The question here is which of 13 crystals that contain indium has a minimum direct gap of 2.1 eV, within 0.1 eV. We calculate the minimum direct gap for one candidate at a time, using HSE06@PBE in GPAW. Structural relaxation was done beforehand with LDA.

Below are the candidates together with their known mean atomic mass.

| candidate | mean atomic mass (u) |
|---|---|
| Al2GaInS6 (Cm) | 43.09 |
| Al2InP3 (I-4m2) | 43.62 |
| AlGa4InN6 (Cm) | 42.06 |
| In3AsP2 (P3m1) | 80.22 |
| ZnIn2Te4 (I-4) | 115.06 |
| AlInO3 (C2/m) | 37.96 |
| Y3In5N8 (Cmm2) | 59.55 |
| Al2GaInO6 (R3) | 33.45 |
| Al2GaInSe6 (Cm) | 71.23 |
| AlGa2InAs4 (Cm) | 72.62 |
| In2CdS4 (spinel) | 67.18 |
| GaInP2 (P3m1) | 61.62 |
| AlInO3 (R32) | 37.96 |

In crystals that contain indium, as earlier results show, the minimum direct gap mostly decreases as the mean atomic mass becomes higher. This served as our guide in the search.

1. The first candidate is ZnIn2Te4, and its minimum direct gap comes out as 1.7 eV.
2. The result is below the target. We therefore pick In3AsP2, whose mean atomic mass is lower at 80.22 u, and obtain 1.1 eV.
3. Here the result for In3AsP2 went against the trend in mean atomic mass, moving away from the target. We take this into account and continue. Since the value is too low, the next choice is GaInP2, with a lower mean atomic mass of 61.62 u. Its result is 1.5 eV.
4. A straight-line estimate through the latest two results gives a mean atomic mass of about 33.72 u. Of the candidates not yet calculated, Al2GaInO6 lies nearest, at 33.45 u, and yields 5.0 eV.
5. A linear estimate from the last two results gives a mean atomic mass of about 56.79 u. The closest remaining candidate is Y3In5N8, at 59.55 u. It gives 2.1 eV.

Since this crystal meets the target, we stop here.